## Share of Na replaced by Li and the lattice parameter a of Na4AgBr2Cl3 (Immm)

Calculations with PBEsol in the unnamed plane-wave code were used to find at which share of Na replaced by Li the lattice parameter a of Na4AgBr2Cl3 (Immm) came to 4.031 Å, within 0.010 Å. The settings open to the runs were limited to 0, 25, 50, 75 and 100 %.

The first run, at 25 %, gave 3.967 Å. The result lay below the target, and a second point was needed to find the direction. At 0 % the value was 4.028 Å. Since this lay within the tolerance, the search was complete.